Among 10 crystals that contain vanadium, one with a formation energy of −1.41 eV/atom, within 0.06 eV/atom, is sought. Calculations use LDA in ABINIT, for one candidate at a time.

Earlier calculations give the volume per atom of each candidate. The table lists these values.

| candidate | structure | volume per atom (Å³) |
|---|---|---|
| VN | rock salt | 8.26 |
| Nb2VB6 | R-3m | 8.53 |
| VWN2 | P-6m2 | 9.07 |
| VSi2 | P6_422 | 12.17 |
| VC | P6_3/mmc | 10.07 |
| VCdFe2 | Heusler | 12.32 |
| NbVN2 | P-6m2 | 9.38 |
| Ta3V | Fm-3m | 16.02 |
| TaV3 | Fm-3m | 13.72 |
| V3Au | Pm-3n | 13.52 |

Among crystals that contain vanadium, earlier results link a larger volume per atom to a higher formation energy in most cases. This guides the search.

We start with Nb2VB6. The calculated formation energy is −0.76 eV/atom. Since the result is too high, VN comes next. Its volume per atom of 8.26 Å³ is smaller. The calculation gives −1.44 eV/atom. This meets the target of −1.41 eV/atom, so the search ends here.